### The density of crystals that contain hafnium: finding a match to a target

With PBE in VASP 6.6.1, the density of 11 crystals that contain hafnium is calculated in turn to find one within 0.30 g/cm³ of 10.62 g/cm³. The candidates and their known mean atomic mass are as follows:

```
candidate       structure  mean atomic mass (u)
ZrHfAlAsTe2          Pmm2                   104
HfTaNbVO8            Cmm2                    53
HfPtGe       half-Heusler                   149
HfTaN              P4/nmm                   124
BaSrZrHfO6         P4/mmm                    59
Hf3WMo2N6              P3                    83
Hf3CN2             I4/mmm                    96
HfVN2               P-6m2                    64
LiHf2AlO6          P4/mmm                    49
Hf2TiNbN4          Pmn2_1                    69
HfCr2CN2             P3m1                    54
```

The choice is guided by earlier results for crystals that contain hafnium: where the mean atomic mass is higher, the density is mostly higher as well.

For HfPtGe, the first candidate, the density is 12.61 g/cm³.

This is more than the target, which points toward a lower mean atomic mass. HfTaN, with 124 u, gives 14.15 g/cm³.

Against the rule of thumb, HfTaN moved the result away from the target. The mean atomic mass alone does not decide, and the search continues. Being above the target, the result points toward a lower mean atomic mass, so we calculate Hf3CN2 (96 u) and find 13.31 g/cm³.

This is above the target. A candidate with a lower mean atomic mass should help, and Hf2TiNbN4 has one, at 69 u. Its result is 10.48 g/cm³.

The search therefore ends here with the crystal sought.